### Si (P6_3/mmc): reaching a set mean nearest-neighbour distance by adjusting pressure

For Si (P6_3/mmc), I want to know at which pressure the mean nearest-neighbour distance equals 2.296 Å to within 0.003 Å. I run LAMMPS with Tersoff at a series of settings to find out. For this question I am limited to the settings 0, 2, 4 and 8 GPa, and I cannot place runs between them.

At 4 GPa I get 2.322 Å. The value so far was too high. Since pressure usually brings the atoms closer together, I moved to 8 GPa, on the side this points to, and obtained 2.297 Å. This is within the tolerance, so I stopped the search after two runs.